Matching a target volume per atom within crystals of space group P-3m1

Problem: from 9 crystals of space group P-3m1, find a crystal with a volume per atom of 15.77 Å³ (tolerance 0.40 Å³). The volume per atom is computed with r2SCAN in the unnamed code for one candidate at a time.

The search is guided by the mean atomic mass, which is known for all candidates:

| candidate | mean atomic mass (u) |
|---|---|
| HfWC2 | 96.6 |
| Zn2CdSb2 | 97.3 |
| VMoN2 | 43.7 |
| SrCaCu2P2 | 52.8 |
| LaAl2As2 | 68.5 |
| Fe2Co3Ge | 60.2 |
| Pt2Si3 | 94.9 |
| Al3Rh2 | 57.4 |
| Ti8Mo4CN3 | 51.3 |

Earlier results for crystals of space group P-3m1 show that those with a higher mean atomic mass mostly have a larger volume per atom. This guides the choice of candidates.

First, Ti8Mo4CN3 is calculated, with a volume per atom of 13.15 Å³.

Since the value falls short of the target, we turn to a crystal with a higher mean atomic mass, Fe2Co3Ge (60.2 u). Its result is 11.56 Å³.

The result for Fe2Co3Ge does not follow the rule of thumb, since it is further from the target. The mean atomic mass is only part of the picture, and the search goes on. Since the value falls short of the target, we turn to a crystal with a higher mean atomic mass, Pt2Si3 (94.9 u). Its result is 15.99 Å³.

Its result lies within the tolerance, so this is the crystal that was looked for.